Searching crystals that contain oxygen for a target basal-plane lattice thermal conductivity at 300 K

We search 11 crystals that contain oxygen for one with a basal-plane lattice thermal conductivity at 300 K of 5 W/(m K), within 1 W/(m K), and calculate each candidate in turn with PBEsol in VASP.

For each candidate, we already know the transverse speed of sound from previous calculations. The table collects these values.

```
candidate         transverse speed of sound (km/s)
GeO2 (I4_1/amd)                                4.0
Cs2HgO2 (I4/mmm)                               1.3
MgZnO2 (P-6m2)                                 3.4
Zr2N2O (I4/mmm)                                3.0
CO2 (P4_12_12)                                 6.5
NbGaO4 (I-4m2)                                 3.1
Rb2HgO2 (I4/mmm)                               1.5
CdAs2O6 (P-31m)                                3.3
LaClO (P4/nmm)                                 2.6
GeO2 (P4_12_12)                                2.5
CaMgC2O6 (R-3)                                 4.0
```

We choose candidates using a trend from earlier results for crystals that contain oxygen: where the transverse speed of sound is higher, the basal-plane lattice thermal conductivity at 300 K is mostly higher.

For Zr2N2O, the first candidate, we get 28 W/(m K). The result is too high. Next comes Cs2HgO2, whose transverse speed of sound is lower at 1.3 km/s, and it yields 1 W/(m K). From the last two points, a straight line gave about 1.6 km/s for the transverse speed of sound at the target. Rb2HgO2, with 1.5 km/s, was nearest among those left and gave 2 W/(m K). Too low, so we pick GeO2 (P4_12_12), with a higher transverse speed of sound of 2.5 km/s, and get 5 W/(m K). This crystal matches the target of 5 W/(m K), and the search ends.